## Screening crystals of space group P-43m by minimum direct gap

The task: find one of 8 crystals of space group P-43m whose minimum direct gap is 2.90 eV, within 0.10 eV. We calculate candidates one by one with r2SCAN+SOC in the unnamed code.

Earlier calculations give the mean nearest-neighbour distance of each candidate. The table lists them.

\begin{tabular}{lr}
\hline
candidate & mean nearest-neighbour distance (Å) \\
\hline
VAg3Te4 & 2.6555 \\
ScAl3N4 & 1.9330 \\
Li3VTe4 & 2.6058 \\
Ti3SiC4 & 1.9635 \\
ScB3N4 & 1.6929 \\
Na3VTe4 & 2.7365 \\
ScGa3N4 & 1.9780 \\
Ti3SnC4 & 2.0649 \\
\hline
\end{tabular}

For crystals of space group P-43m, earlier results link the two properties: when the mean nearest-neighbour distance is larger, the minimum direct gap is mostly smaller. We choose candidates with this in mind.

First we calculate ScB3N4. We get 3.98 eV. The result lies above the target. The next candidate needs a larger mean nearest-neighbour distance. We take ScGa3N4 (1.9780 Å) and get 2.92 eV. That matches the target of 2.90 eV, and we stop here after two runs.